Worked example: which of the crystals that contain tungsten has the wanted effective electron mass

Problem: which of 9 crystals that contain tungsten has an effective electron mass of 0.46 mₑ, within 0.01 mₑ? We calculate the effective electron mass one candidate at a time, with optB88-vdW in CP2K. All crystal structures had been optimized with PBE+D3(BJ) before the calculations. Before starting, we collect the band gap of each candidate. These results come from earlier calculations and appear in the table below.

| candidate | structure | band gap (eV) |
|---|---|---|
| WMo3S8 | P-6m2 | 0.78 |
| WMoS4 | Pmma | 0.76 |
| W2Te3Se | P-6m2 | 0.40 |
| W2TeSe3 | Pmm2 | 0.82 |
| WMoTe2Se2 | P3m1 | 0.66 |
| W2TeS3 | Imm2 | 0.37 |
| WMoS4 | P-6m2 | 0.81 |
| W4Te3S5 | Cm | 0.68 |
| W2TeSe3 | P2_1/m | 0.71 |

We can use a trend found in earlier results for crystals that contain tungsten. In these crystals, the effective electron mass is mostly larger where the band gap is larger. That guides our choice.

A first calculation for WMoS4 (Pmma) yields an effective electron mass of 0.60 mₑ.

Too high. Next comes W2Te3Se, with a smaller band gap of 0.40 eV. It yields 0.46 mₑ.

This is within the tolerance. So this crystal is the one we were looking for.